# Target volume per atom of Ti3Co3Si2Ge (P-62m) and the corresponding share of Co replaced by Pt

For Ti3Co3Si2Ge (P-62m), the share of Co replaced by Pt that brings the volume per atom to 13.59 Å³ within 0.10 Å³ was sought through calculations with PBEsol in GPAW 26.7.0. The settings available for the runs are limited to 0, 33.3, 66.7 and 100 %.

The calculation at 66.7 %, the first of the series, gave 14.25 Å³. The result exceeds the target. Since one run cannot indicate the direction, a further run was made at 0 %, which yielded 12.88 Å³. By a linear estimate, the target is reached at about 35 %. The run at the nearest setting, 33.3 %, yielded 13.55 Å³. As this falls within the tolerance, no further settings were examined.

All runs are summarized below in chronological order.

```
share replaced (%),volume per atom (Å³)
66.7,14.25
0,12.88
33.3,13.55
```